### Selecting from crystals of space group Fm-3m by elastic constant C44

This section describes a search among 14 crystals of space group Fm-3m for an elastic constant C44 of 82.82 GPa, within a tolerance of 3.00 GPa. Each candidate was calculated in turn with EAM as implemented in LAMMPS. The following table lists the volume per atom of each candidate, taken from earlier calculations.

| candidate | volume per atom (Å³) |
|---|---|
| FeAg3 | 16.0 |
| AuPt7 | 15.3 |
| Au7Pt | 16.7 |
| Ni7Au | 11.6 |
| AgMo3 | 16.4 |
| Mg7Zr | 21.9 |
| NiMo3 | 14.9 |
| Ni7Pd | 11.5 |
| FeNi7 | 11.0 |
| NiAu7 | 16.3 |
| NiCu7 | 11.8 |
| CoNi6Pt | 11.1 |
| Au7Pd | 16.7 |
| Pd7W | 15.2 |

In earlier results for crystals of space group Fm-3m, the volume per atom and the elastic constant C44 mostly move in opposite directions, so that a larger volume per atom goes with a lower elastic constant C44. We use this to pick candidates.

The first candidate is Au7Pt, whose elastic constant C44 comes out as 42.92 GPa. This is too low, so the next candidate should have a smaller volume per atom. We chose NiCu7, with a volume per atom of 11.8 Å³, which gives 82.49 GPa. That matches the target of 82.82 GPa, so this is the crystal sought, found after two runs.